**Matching a wanted band gap within crystals of 5 elements**

Target: a band gap of 2.5 eV within 0.1 eV, among 10 crystals of 5 elements. Each candidate is calculated in turn with LDA in GPAW 26.7.0. The crystal structures were relaxed beforehand with PBEsol.

The candidates, with their known mean atomic mass:

| candidate | structure | mean atomic mass (u) |
|---|---|---|
| Na2CdSnSe3S | Cm | 68.26 |
| Ge2SnPbBi4Te10 | P1 | 143.50 |
| ZrHfSnPbO6 | Imm2 | 69.16 |
| TiSi2GeN4O2 | P1 | 26.47 |
| SnPbSb2Cl2O4 | Amm2 | 70.43 |
| MgAg2GeTeS3 | Cc | 67.06 |
| RbGa4Tl3Te4Se4 | C222 | 112.74 |
| CdSn2Pb3Te3Se3 | Amm2 | 132.60 |
| Rb2NaTi2AgO6 | C2 | 41.13 |
| Ti2TaNiPd2Ge3 | Amm2 | 85.12 |

In earlier results for crystals of 5 elements, the band gap is mostly smaller where the mean atomic mass is higher. Candidates are chosen accordingly.

1. The first candidate is Na2CdSnSe3S, with a band gap of 0.7 eV.
2. This is too low, so a crystal with a lower mean atomic mass comes next: TiSi2GeN4O2, with 26.47 u. It gives 2.5 eV.

This crystal meets the target 2.5 eV within the tolerance and ends the search after two runs.